I tried to identify which of 10 crystals of space group P4/mbm has a Debye temperature matching 616.35 K within 20.00 K. For this I ran MACE-MPA-0 calculations in MACE, one candidate at a time.

For each candidate, the volume per atom is known from earlier calculations, as shown in the following table.

```json
[
  {"candidate": "Nb2MnB2", "volume per atom (Å³)": 11.355},
  {"candidate": "NaSbO3", "volume per atom (Å³)": 11.943},
  {"candidate": "ScAlO3", "volume per atom (Å³)": 9.579},
  {"candidate": "SrHfO3", "volume per atom (Å³)": 13.958},
  {"candidate": "HfPbO3", "volume per atom (Å³)": 14.227},
  {"candidate": "MnCr2B2", "volume per atom (Å³)": 8.825},
  {"candidate": "NbRuPb2O6", "volume per atom (Å³)": 13.535},
  {"candidate": "SrZrO3", "volume per atom (Å³)": 14.438},
  {"candidate": "La2Cu2Ag", "volume per atom (Å³)": 23.750},
  {"candidate": "Sr2TiRuO6", "volume per atom (Å³)": 12.409}
]
```

Earlier results for crystals of space group P4/mbm show that those with a larger volume per atom mostly have a lower Debye temperature. I used this to guide my choice.

I began the search with ScAlO3 and obtained 828.94 K.

The value was too high. I therefore picked SrHfO3, with a larger volume per atom of 13.958 Å³, and got 495.36 K.

I drew a straight line through my last two results, which reaches the target at a volume per atom of roughly 12.370 Å³. I therefore chose Sr2TiRuO6, whose volume per atom is 12.409 Å³, and got 494.14 K.

With Sr2TiRuO6, the search moved away from the target instead of closer, so the volume per atom is not all that counts. I still went on with the search. Because the result was too low, I looked for a smaller volume per atom and chose Nb2MnB2 at 11.355 Å³. I got 681.50 K.

The straight line through the two most recent results meets the target at a volume per atom of about 11.722 Å³. The nearest candidate still left was NaSbO3 (11.943 Å³), which gave 608.17 K.

So this is the crystal I was searching for, and I stopped at this point.